Which of 8 crystals of space group I-4 has a band gap of 7.1 eV, within 0.1 eV? This is answered by calculating the band gap of one candidate at a time, with revPBE in GPAW 26.7.0. Structural relaxation was done beforehand with PBE, and the values here were calculated on those structures.

The following table shows the mean atomic mass of all candidates, known in advance.

```
candidate	mean atomic mass (u)
Mg2SiSnN4	31.4
MgZnCd2Se4	78.8
MgZnCd2S4	55.3
CaHfTiPbO6	57.0
BeSO4	17.5
MgZnCd2Te4	103.1
TaOsSb2O8	61.9
TaOsBi2O8	76.4
```

Among crystals of space group I-4, earlier results suggest that the band gap mostly falls as the mean atomic mass rises. The search uses this to choose the next candidate.

TaOsSb2O8 is calculated first, with a result of 0.0 eV. That is below the target. The next candidate therefore has a lower mean atomic mass: Mg2SiSnN4, at 31.4 u, which gives 2.1 eV. To bring the result up, the search picks a crystal with a lower mean atomic mass: BeSO4 (17.5 u). It gives 7.1 eV. With this result the search is complete. It took three runs in total.